Looking for a target net spin moment per atom among crystals that contain vanadium

Which of these 10 crystals that contain vanadium reaches a net spin moment per atom of 0.50 μB (within 0.02 μB)? We check one candidate after another with PBEsol calculations in Quantum ESPRESSO 7.5. From previous calculations, we already know the density of states near the Fermi level of every candidate. They are listed below.

```
candidate  structure  DOS within 0.2 eV of the Fermi level (states/eV per atom)
VGe2Sn         P-4m2                                                        0.7
V2FeO6          C2/m                                                        0.5
VPbH8           Amm2                                                        0.3
HfVN2           Imm2                                                        0.6
VSe        rock salt                                                        1.6
NaVSe2          R-3m                                                        1.1
VWO5            Amm2                                                        0.4
VCuO2       P6_3/mmc                                                        0.5
La2VPtO6      P4/mmm                                                        0.5
VCoAs2        Pmn2_1                                                        0.6
```

In earlier results for crystals that contain vanadium, the crystals with a larger net spin moment per atom were mostly the ones with a higher density of states near the Fermi level, so we use the density of states near the Fermi level to guide the search.

Starting with La2VPtO6, we get 0.19 μB. That is too low. The next candidate, VGe2Sn, has a higher density of states near the Fermi level (0.7 states/eV per atom) and gives 0.24 μB. The result is below the target, so we move to a higher density of states near the Fermi level and try NaVSe2, at 1.1 states/eV per atom. It gives 0.50 μB. So this crystal matches within the tolerance, and the search stops here.